Which of 14 crystals with the half-Heusler structure has a minimum optical phonon frequency of 210.5 cm⁻¹, within 5.0 cm⁻¹? We calculate the minimum optical phonon frequency one candidate at a time with PBE in CP2K. The table below gives the bulk modulus of each candidate, taken from earlier calculations.

```
candidate	bulk modulus (GPa)
HfNiSi	160.78
ZrNiGe	137.67
LuPtBi	94.68
NiPtSi	186.90
SrCuSb	45.61
LuNiP	117.36
YNiBi	79.95
AlGaCu	86.05
TiCoAs	161.89
ZrCoP	167.34
ZrPtGe	145.12
AlGaAu	90.46
ZrCoAs	151.31
AlGaCo	115.56
```

Previous results for crystals with the half-Heusler structure suggest that their minimum optical phonon frequency mostly rises with the bulk modulus, being higher where the bulk modulus is higher. This relation guided which candidates were tried.

1. The search starts with SrCuSb, for which the minimum optical phonon frequency is 106.2 cm⁻¹.
2. Since the result lies below the target, we turn to a crystal with a higher bulk modulus, namely ZrNiGe (137.67 GPa), which yields 208.7 cm⁻¹.

Its value matches the target of 210.5 cm⁻¹ within the tolerance, so this crystal is the one the search was looking for.